Which of 11 crystals that contain copper has an elastic constant C12 of 129.1 GPa, within 5.0 GPa? Candidates are calculated one at a time with r2SCAN in GPAW 26.7.0. Earlier calculations provide the formation energy for all candidates, as listed below.

```
candidate     structure  formation energy (eV/atom)
GaCuS2            I-42d                      −0.727
Mg2AlCuTe4        I-42m                      −0.723
NbCu3Se4          I-42m                      −0.462
NaCuS            P4/nmm                      −0.776
NaCuSe           P4/nmm                      −0.722
Be2GaCuS4         I-42m                      −0.955
CuPd          CsCl type                      −0.128
ZnCu          CsCl type                      −0.102
CuSe        zinc blende                      −0.187
AlCu3             Fm-3m                      −0.182
Cu2HgBr4          I-42m                      −0.552
```

For crystals that contain copper, earlier results indicate that the elastic constant C12 is mostly higher when the formation energy is higher. This rule guided the next choice.

The first candidate is Cu2HgBr4, with an elastic constant C12 of 20.6 GPa. Too low a value calls for a higher formation energy. The next candidate, ZnCu with −0.102 eV/atom, gives 127.0 GPa. This is the crystal being searched for, and the search ends after two runs.